## Finding the biaxial strain in the (10-10) plane at which SiC (R3m) reaches a target volume per atom

Which biaxial strain in the (10-10) plane gives SiC (R3m) a volume per atom of 10.62 Å³? We accept results within 0.02 Å³. The calculations use UPET 0.3.1 with PET-OMat-S. We can only run the calculation at -0.8, 0, +0.8 and +1.6 %. No other settings are available.

The first setting is 0 %. It gives 10.49 Å³.

With the value too low, and knowing that stretching a crystal usually gives it more volume, we choose +0.8 %. This run gives 10.63 Å³.

That is within the tolerance, so the search stops here.

Between the runs, the exact value 10.62 Å³ lies at about +0.743 %.